Adjustment of strain along [100] under uniaxial stress to reach a prescribed mean nearest-neighbour distance for Cd3Hg3Te5Se (Cm)

Sought is the strain along [100] under uniaxial stress at which Cd3Hg3Te5Se (Cm) has a mean nearest-neighbour distance of 2.752 Å, within 0.001 Å. Calculations with Stillinger-Weber in LAMMPS are used. The settings available for runs are limited to -1, 0, +1 and +2 %.

A first run is made at 0 %, giving 2.746 Å.

It is known that stretching a crystal usually moves its atoms apart. With the current value too low, +2 % was therefore chosen next, and 2.752 Å was obtained. This result lies within the tolerance of the target value, so no further runs were made.